# The minimum direct gap of crystals that contain antimony: finding a suitable crystal

Our task is to find, among 12 crystals that contain antimony, a crystal whose minimum direct gap equals 2.286 eV within 0.080 eV. Calculations with G0W0@r2SCAN in VASP 6.6.1 are carried out for one candidate at a time. The geometries were not optimized anew: they had been relaxed beforehand with r2SCAN. We have at our disposal the mean atomic mass of each candidate, listed in the table below.

\begin{tabular}{lrr}
\hline
candidate & structure & mean atomic mass (u) \\
\hline
Rb2Mg2SbP & P4mm & 62 \\
AlIn6Sb7 & R3 & 112 \\
Al7Sb2As2P3 & R3m & 48 \\
In6BSb7 & R3 & 111 \\
B3Sb2As & P3m1 & 58 \\
ScSbO4 & Cmmm & 38 \\
B7Sb2As2P3 & R3m & 40 \\
Na2Mg2SbP & P4mm & 41 \\
K2Mg2SbP & P4mm & 47 \\
B5SbAs4 & R3m & 48 \\
Al6Sb3As2P & Cm & 59 \\
Cs2Mg2SbP & P4mm & 78 \\
\hline
\end{tabular}

The choice is guided by a tendency seen in earlier results for crystals that contain antimony: a higher mean atomic mass mostly goes with a smaller minimum direct gap. Starting with Cs2Mg2SbP, we obtain 2.053 eV. The value lies below the target, which points to a crystal with a lower mean atomic mass. For Rb2Mg2SbP, with 62 u, the result is 2.170 eV. A straight line through the last two results puts the target at a mean atomic mass of about 46 u. Of the remaining candidates, K2Mg2SbP comes nearest (47 u), and it gives 2.288 eV. This meets the requirement, and the search is complete after three runs.